## Finding a wanted effective electron mass among crystals that contain bromine

The search covers 10 crystals that contain bromine for an effective electron mass of 0.33 mₑ, within 0.01 mₑ. Each candidate is run separately with PBEsol in ABINIT. Each candidate's minimum direct gap, taken from earlier calculations:

```
candidate          structure  minimum direct gap (eV)
RbBr               rock salt                    4.194
Cs2LiBiBr6             Fm-3m                    3.231
Ag5BrCl4                C2/m                    0.891
CaBrCl                  P2/m                    4.712
CsPbBr3     cubic perovskite                    1.436
CsCaBr3     cubic perovskite                    4.638
CsGeBr3     cubic perovskite                    0.378
LuCuBrN                 P3m1                    1.840
CsCdBr3     cubic perovskite                    1.104
Cs6Br4O                 R-3c                    2.011
```

Earlier results for crystals that contain bromine show that a larger minimum direct gap mostly goes with a larger effective electron mass, which guides the choice.

Starting with Cs6Br4O, the calculated effective electron mass is 0.36 mₑ. This is too high. The next candidate should have a smaller minimum direct gap. LuCuBrN, at 1.840 eV, gives 0.33 mₑ. This crystal fits the target, so the search stops here.